We seek, among 8 crystals that contain oxygen, a crystal whose shear modulus equals 41 GPa to within 3 GPa, calculating the shear modulus of each candidate in turn with SIESTA using WC. Earlier calculations provide the formation energy for every candidate, as summarised below.

```
candidate                  formation energy (eV/atom)
HfGeO4 (I-4m2)                                 -2.543
BaSnO3 (cubic perovskite)                      -2.325
Sr3SnO (Pm-3m)                                 -1.753
MgZnCd2O4 (P-4m2)                              -1.576
MgO (zinc blende)                              -2.672
Ba2ZrSnO6 (Fm-3m)                              -2.935
ZnCd3O4 (P-43m)                                -1.171
LaCuO2 (P6_3/mmc)                              -2.392
```

Earlier results for crystals that contain oxygen point to a common trend: where the formation energy is higher, the shear modulus is mostly lower. This relation guided the choice of candidates. Calculated first, LaCuO2 has a shear modulus of 28 GPa. Too low a result leads next to MgO, whose formation energy of -2.672 eV/atom is lower, and the calculation gives 41 GPa. The crystal thus satisfies the requirement, and the search concluded after two runs.